On the share of Ca replaced by Mg required for a given mean nearest-neighbour distance of CaO (rock salt)

This problem asks for the share of Ca replaced by Mg that brings the mean nearest-neighbour distance of CaO (rock salt) to 2.301 Å, within 0.010 Å. Each run is a PBE+D3 calculation in CP2K. Calculations can be carried out only at the following settings: 0, 25, 50, 75 and 100 %.

The initial calculation at 0 % yields 2.408 Å. The first run, at the extreme setting, gave a value that was too high, which leaves only one direction open. The run at 25 % comes next and yields 2.357 Å. A linear estimate from the last two results places the target at about 52 %. The closest setting available, 50 %, gives 2.294 Å. This result is acceptable within the tolerance, which ends the search.